**The biaxial strain in its plane required for a target ionisation energy of InSe (single layer)**

Which biaxial strain in its plane gives InSe (single layer) an ionisation energy of 6.074 eV, within 0.009 eV? Runs with TPSS in VASP settle the question. Calculations are available only at the following settings: -1.5, -0.75, 0, +0.75 and +1.5 %.

The search begins at 0 %, with a result of 6.025 eV. The result lies below the target, and one run cannot show which way to move. The run at −1.5 % gives 6.117 eV. By a linear estimate, the target lies at about −0.80 %. The next run uses the nearest available setting, −0.75 %, and gives 6.071 eV. With this value inside the tolerance, the search is complete after three runs.